# Computational screening of crystals that contain oxygen by minimum direct gap

We seek, among 15 crystals that contain oxygen, a crystal whose minimum direct gap equals 3.5 eV to within 0.2 eV. Each candidate is computed in turn with G0W0@PBE in VASP. Prior to these calculations, the geometries were relaxed using PBEsol. The table below lists the known mean atomic mass of every candidate.

```
candidate          structure  mean atomic mass (u)
TiGeO4                  P6_3                    31
KNaH2O2                   Pm                    16
Sr2TiSnO6             P4/mmm                    44
NaHO                    Pbcm                    13
BaSrHfPbO6             F-43m                    71
K2O             antifluorite                    31
K2NbSbO6              P4/mmm                    39
Ba2TaBiO6                R-3                    76
SrZrO3      cubic perovskite                    45
KAlMo2O8               P-3m1                    32
Y2GaInO6               P-3m1                    46
TiCO4                  F-43m                    21
MgO                    Pm-3n                    20
BaCaZrHfO6              Pmmm                    54
CsCdAs3O6                 R3                    51
```

Among crystals that contain oxygen, a higher mean atomic mass has mostly gone with a smaller minimum direct gap in earlier results. The choice of candidates follows this trend.

For BaCaZrHfO6, the first candidate, the calculated minimum direct gap is 5.1 eV. Since the value is too high, Ba2TaBiO6 is tried next, having a higher mean atomic mass of 76 u. It yields 3.5 eV. This identifies the crystal sought, which concludes the search.